At which strain along [0001] under uniaxial stress the volume per atom of Si2Ge (P3m1) reaches 20.29 Å³, within 0.03 Å³, is determined below by a series of LDA calculations in CP2K 2026.2. The available runs are restricted to the settings -1, 0, +1 and +2 %.

The initial run is made at +2 % and gives 20.51 Å³. The last value was too high. Because stretching a crystal usually gives it more volume, the search continued at +1 %, where the value is 20.37 Å³. From the last two runs, a linear estimate puts the target at approximately +0.4 %. The next run is therefore at 0 %, the nearest setting available, and gives 20.24 Å³. No available setting reproduces the target of 20.29 Å³ within the tolerance. It lies between the results for the neighbouring settings 0 % and +1 %, of which 0 % is closer, with 20.24 Å³. Linear interpolation between the two gives about +0.4 %.

A record of all runs, in the sequence performed, is given in the table below.

```
strain (%)  volume per atom (Å³)
2                          20.51
1                          20.37
0                          20.24
```